## Finding the share of Cd replaced by Hg at which Cd5Te4Se (I-4) has a given lattice parameter a

We want the lattice parameter a of Cd5Te4Se (I-4) to be 10.1448 Å, within 0.0020 Å. The question is which share of Cd replaced by Hg gives this. Calculations with PBEsol in VASP 6.6.1 answer it. The allowed settings are 0, 20, 60, 80 and 100 %. We cannot run a calculation at any other setting.

At 0 %, the first calculation gives 10.1348 Å. Since the first run sits at the end of the range and gives a value that is too low, only one direction is open. We try 20 %. This gives 10.1454 Å. The result lies within the tolerance. We are done after two runs.